Selecting one of the crystals that contain oxygen by its mean nearest-neighbour distance

This section looks for a mean nearest-neighbour distance of 2.1241 Å among 8 crystals that contain oxygen, with a tolerance of 0.0200 Å. Calculations use r2SCAN in VASP and are done one by one. We already have the mean atomic mass for every candidate, as follows.

| candidate | structure | mean atomic mass (u) |
|---|---|---|
| LiHf2AlO6 | Pmm2 | 49 |
| CaZrO3 | cubic perovskite | 36 |
| Ba2ZrTiO6 | P4mm | 51 |
| GaCuSiSnO6 | R3 | 38 |
| Ba2ZrHfO6 | P4/mmm | 64 |
| AlCoBi2O6 | R3 | 60 |
| LiVPO5 | Pnma | 21 |
| CO2 | P3_221 | 15 |

Among crystals that contain oxygen, earlier results link a higher mean atomic mass to a larger mean nearest-neighbour distance in most cases. We use this to choose. LiVPO5 is calculated first. The mean nearest-neighbour distance is 1.6258 Å. The result falls short of the target. We move to Ba2ZrTiO6, with a higher mean atomic mass of 51 u, and get 2.1518 Å. Drawing a straight line through the last two results gives a mean atomic mass near 49 u. Next is LiHf2AlO6, with 49 u. It gives 1.9586 Å. The search ends without a match. Based on the results so far and the search rule, the wanted crystal should have a mean atomic mass between 49 u and 51 u. No untried candidate falls in that range. The closest result was for Ba2ZrTiO6, at 2.1518 Å.